# Search over biaxial strain in the (100) plane for a target density of Ga2O3 (C2/m)

The aim was to find the biaxial strain in the (100) plane that brings the density of Ga2O3 (C2/m) to 5.59 g/cm³, within 0.01 g/cm³. I calculated it with PBE in VASP. My runs can be set up at 0, +1.5, +3 and +4.5 % and nowhere else.

My first run was at 0 %, and the result is 5.66 g/cm³.

So far the value is too high. Since stretching a crystal usually lowers its density, I moved to +3 %, which gives 5.53 g/cm³.

Drawing a straight line through the last two points puts the target at about +1.6 %. At +1.5 %, the closest available setting, the result is 5.59 g/cm³.

With this result the search is finished, after three runs in total.